Which of 12 crystals that contain selenium has an effective hole mass of 0.566 mₑ, within 0.020 mₑ? We calculate the effective hole mass one candidate at a time with r2SCAN in VASP. The following table gives the band gap of the candidates, taken from earlier calculations.

\begin{tabular}{lrr}
\hline
candidate & structure & band gap (eV) \\
\hline
CdPb3Te2Se2 & P2\_1/m & 0.78 \\
PtSnSeS3 & Ima2 & 0.68 \\
VCu3SeS3 & R3m & 1.12 \\
Rb2Pt3Se2S2 & Fmm2 & 1.41 \\
Zn3CdSe3S & R3m & 1.68 \\
Hf2Sn2Te3Se4S & P1 & 0.79 \\
MgGe2SeS2 & I4/mmm & 0.67 \\
AuIrSe2 & R-3m & 0.83 \\
Mg7Zn2CdSe4S6 & P1 & 2.76 \\
MgCd3HgSe5 & Cm & 0.94 \\
ZnCd3Se4 & Pc & 1.18 \\
Cd6Te5Se & P31m & 1.10 \\
\hline
\end{tabular}

Earlier results for crystals that contain selenium suggest a rule of thumb. If the band gap is larger, the effective hole mass is mostly larger as well, and this steers the search.

We start with Rb2Pt3Se2S2, which gives 0.920 mₑ. The result is too high. Next comes PtSnSeS3, whose band gap is smaller at 0.68 eV, and it yields 0.562 mₑ. That makes this crystal the one we want, and we stop here.